### Finding the biaxial strain in the (110) plane at which LiCl (rock salt) reaches a wanted minimum direct gap

We look for the biaxial strain in the (110) plane at which LiCl (rock salt) has a minimum direct gap of 6.45 eV (to within 0.02 eV), using PBE+D2 in Quantum ESPRESSO 7.5. Before the calculations, the structures were relaxed using PBEsol. Runs can be performed at 0, +0.8, +1.6 and +2.4 %, but not at any intermediate setting.

The first calculation, at 0 %, yields 6.57 eV. A value that is too high at an end setting leaves only one direction open. Moving that way, we try +1.6 % next and find 6.36 eV. The last two runs suggest, on a straight line, a setting of about +0.91 %. We use +0.8 % and get 6.46 eV. The result falls within the tolerance, and no further runs are needed.

All the runs described above appear in the following table, in the order in which they were made.

```
strain (%)	minimum direct gap (eV)
0	6.57
1.6	6.36
0.8	6.46
```